Search among 15 films that contain oxygen for an electron affinity of 3.9 eV, tolerance 0.1 eV. Each candidate run separately with PBEsol+D3(BJ) in SIESTA. Relaxation was done separately, with PBEsol.

Each candidate already has a calculated band gap. The values are below.

| candidate | crystal structure | film | band gap (eV) |
|---|---|---|---|
| SiO2(110) | C222_1 | 4.4 Å | 5.659 |
| SiGeO4(010) | Cmmm | 15.3 Å | 2.222 |
| Si2N2O(010) | Cmc2_1 | 8.3 Å | 3.010 |
| In2Ag3BiO6(010) | C2/m | 10.2 Å | 1.605 |
| InGaZnO4(11-20) | R3m | 5.0 Å | 1.219 |
| AlGaO3(11-20) | R3c | 7.3 Å | 2.221 |
| NaAgO2(100) | C2/m | 11.2 Å | 0.551 |
| Mg3ZnO4(010) | C2/m | 4.5 Å | 0.685 |
| ZnSnO3(0001) | R-3 | 4.7 Å | 2.781 |
| Al2O3(100) | C2/m | 11.5 Å | 4.273 |
| Sb2O3(001) | Pccn | 5.4 Å | 0.416 |
| SnO2(100) | I4/m | 10.7 Å | 0.807 |
| GeO2(110) | rutile | 6.3 Å | 1.774 |
| NaAlO2(11-20) | R-3m | 4.3 Å | 2.355 |
| Ga2O3(100) | C2/m | 11.9 Å | 2.128 |

Earlier results on films that contain oxygen: as the band gap rises, the electron affinity mostly falls. A larger band gap usually means a smaller electron affinity. This guides which candidate to try.

1. InGaZnO4(11-20) first. Result: 4.6 eV.
2. Over target, so larger band gap next. Candidate AlGaO3(11-20), band gap 2.221 eV. Result: 4.8 eV.
3. Wrong direction with AlGaO3(11-20), despite its band gap. Keep searching. Over target, so larger band gap next. Candidate Si2N2O(010), band gap 3.010 eV. Result: 3.5 eV.
4. Linear estimate for band gap: 2.767 eV. ZnSnO3(0001) is closest among those left, with 2.781 eV. Value 3.9 eV.

So this crystal meets the target of 3.9 eV. Search finished after four runs.